This page follows a search among 14 crystals that contain sodium for an entropy at 298 K of 39.4 J/(K·mol of atoms), within 0.6 J/(K·mol of atoms). Each candidate gets its own PET-OMAD-S calculation in UPET. For each candidate, we already know the mean nearest-neighbour distance from previous calculations. The table collects these values.

| candidate | mean nearest-neighbour distance (Å) |
|---|---|
| KNa3Cl4 (Pm-3m) | 2.9091 |
| NaLi2Co3O6 (C2/m) | 1.9542 |
| NaInSi (P4/nmm) | 2.8706 |
| NaYS2 (R-3m) | 2.7656 |
| NaF (rock salt) | 2.3239 |
| K7NaSe4 (P-43m) | 3.2267 |
| Cs2NaScF6 (Fm-3m) | 2.2779 |
| Na4SeS (P4/mmm) | 2.8589 |
| Na4ICl3 (Pm-3m) | 2.9353 |
| Na2LiY3S6 (C2/m) | 2.7372 |
| Na2S (antifluorite) | 2.8177 |
| NaLiS (half-Heusler) | 2.6626 |
| Na4MgZn3As4 (I-42m) | 2.7328 |
| KNa7Se4 (P-43m) | 2.9563 |

For crystals that contain sodium, earlier results link a larger mean nearest-neighbour distance to a higher entropy at 298 K in most cases, and we pick candidates accordingly.

Our first calculation, for Cs2NaScF6, yields 32.3 J/(K·mol of atoms). We need a higher result, so we take NaLiS, with a larger mean nearest-neighbour distance of 2.6626 Å. The calculation gives 28.6 J/(K·mol of atoms). The result for NaLiS moves away from the target, against the rule of thumb, so the mean nearest-neighbour distance does not decide everything. We need a higher result, so we take K7NaSe4, with a larger mean nearest-neighbour distance of 3.2267 Å. The calculation gives 44.5 J/(K·mol of atoms). Fitting a straight line to the last two results gives about 3.0458 Å for the mean nearest-neighbour distance. The closest candidate left is KNa7Se4 (2.9563 Å), which yields 39.0 J/(K·mol of atoms). The search therefore ends with this crystal as the one we are looking for.